We want the density of ZrTi2VC4 (C2/m) to come to 5.900 g/cm³, give or take 0.010 g/cm³, and we look for the biaxial strain in the (001) plane that does this. Each run is an r2SCAN calculation in VASP. The available settings are -3.6, -2.4, -1.2 and 0 %, and no others can be used for a run.

Our first calculation is at 0 %. It gives 5.604 g/cm³.

The value so far is too low. Since stretching a crystal usually lowers its density, the next run uses -2.4 %, which gives 5.801 g/cm³.

A straight line through the last two runs reaches the target at about -3.6 %. The nearest setting available is -3.6 %, and it gives 5.900 g/cm³.

This is close enough to 5.900 g/cm³, so the search is complete after three runs.